Screening crystals of space group R3m that contain tin for mean nearest-neighbour distance

Calculations with PET-MAD-S 1.6 in UPET, carried out for one candidate at a time, are used to find which of 14 crystals of space group R3m that contain tin has a mean nearest-neighbour distance of 2.605 Å within 0.030 Å. For each candidate, the mean atomic mass is available in advance:

| candidate | mean atomic mass (u) |
|---|---|
| MgSnN2 | 43 |
| ZnSn3Te3Se | 110 |
| GeSn6C9 | 56 |
| Pd5SiSn | 97 |
| MgSnAs2 | 73 |
| Si4GeSn5 | 78 |
| CaSnNCl | 52 |
| SiSnPb3 | 154 |
| Si3Ge2Sn5 | 82 |
| MgSnP2 | 51 |
| Cd2SnPb2Te5 | 140 |
| Si6SnPb | 62 |
| Cd2Sn2Se3S | 91 |
| SrSnS3 | 61 |

Among crystals of space group R3m that contain tin, a higher mean atomic mass has in earlier results mostly gone together with a larger mean nearest-neighbour distance, and the selection follows this relation. Calculated first, MgSnN2 has a mean nearest-neighbour distance of 2.045 Å. A result below the target calls for a crystal with a higher mean atomic mass. The next candidate, ZnSn3Te3Se (110 u), gives 2.790 Å. By a linear estimate, the target corresponds to a mean atomic mass of about 93 u. Cd2Sn2Se3S, whose mean atomic mass of 91 u is nearest among the remaining candidates, yields 2.856 Å. Against the expected trend, Cd2Sn2Se3S gives a result further from the target. The mean atomic mass is evidently not the only factor, and the search goes on. A result above the target calls for a crystal with a lower mean atomic mass. The next candidate, Si6SnPb (62 u), gives 2.453 Å. Joining the two latest results by a straight line gives a mean atomic mass of roughly 73 u for the target. Among those left, MgSnAs2 (73 u) is nearest, and its result is 2.584 Å. This crystal is therefore the one sought, and the search ends.